### Screening films that contain potassium for a given ionisation energy

This section searches 13 films that contain potassium for an ionisation energy of 4.7 eV within 0.1 eV, calculating one candidate after another with PBE in ABINIT 10.8.3.

Known band gap of the candidates (earlier calculations):

\begin{tabular}{lrrr}
\hline
candidate & crystal structure & film & band gap (eV) \\
\hline
KAlHF3(100) & – & 7 Å, H at the surface & 5.6 \\
KCl(110) & CsCl type & 16.3 Å & 4.2 \\
Rb2KF3(001) & – & 8 Å, Rb at the surface & 4.7 \\
K3P(0001) & P6\_3/mmc & 20.3 Å & 0.2 \\
K3I2Br(10-10) & P-3m1 & 12.9 Å & 2.6 \\
KBr(001) & rock salt & 10.1 Å & 4.3 \\
KBH4(110) & F-43m & 9.4 Å & 5.3 \\
KF(001) & rock salt & 10.8 Å & 5.1 \\
KI(110) & CsCl type & 9.2 Å & 3.0 \\
KAlClF3(100) & – & 7 Å, Cl at the surface & 5.1 \\
KCaCO3F(11-20) & P-6m2 & 5.2 Å & 3.9 \\
K4Na2Te3(110) & – & 8 Å, K at the surface & 1.8 \\
KAlBrF3(100) & – & 7 Å, Br at the surface & 4.4 \\
\hline
\end{tabular}

In earlier results for films that contain potassium, the ionisation energy mostly rises with the band gap: a larger band gap goes with a higher ionisation energy. The candidates are chosen accordingly.

The first candidate is KCaCO3F(11-20), with an ionisation energy of 5.6 eV. Too high. Next: KI(110), with a smaller band gap (3.0 eV). Result: 5.0 eV. A linear estimate gives about 2.6 eV for the band gap required. Among the candidates not yet calculated, K3I2Br(10-10) is closest at 2.6 eV. Its result is 4.7 eV. The tolerance is met, and this crystal is the one looked for. The search took three runs.